**The lattice parameter a across crystals of space group R3m that contain lead and how to locate a target value**

Among 8 crystals of space group R3m that contain lead, we look for a lattice parameter a of 3.9143 Å, within 0.0200 Å. The lattice parameter a of each candidate is calculated in turn, with vdW-DF-C09 in SIESTA.

We do know one thing in advance: the mean atomic mass of each candidate, listed below.

\begin{tabular}{lr}
\hline
candidate & mean atomic mass (u) \\
\hline
SnPb4TeSe4 & 139 \\
SiPbAs2 & 96 \\
CdPbSeS & 108 \\
SnPbSb2 & 142 \\
SiPbP2 & 74 \\
Ge4Pb7C3 & 127 \\
Ge5Pb3 & 123 \\
SiPbSb2 & 120 \\
\hline
\end{tabular}

Earlier results for crystals of space group R3m that contain lead show that those with a higher mean atomic mass mostly have a larger lattice parameter a. We use this to guide the choice.

1. We begin with SnPbSb2, which gives 4.4426 Å.
2. To bring the result down, we pick a crystal with a lower mean atomic mass, namely SiPbAs2 at 96 u. The calculation gives 3.9107 Å.

This result agrees with 3.9143 Å within the tolerance, and the search ends with this crystal after two runs.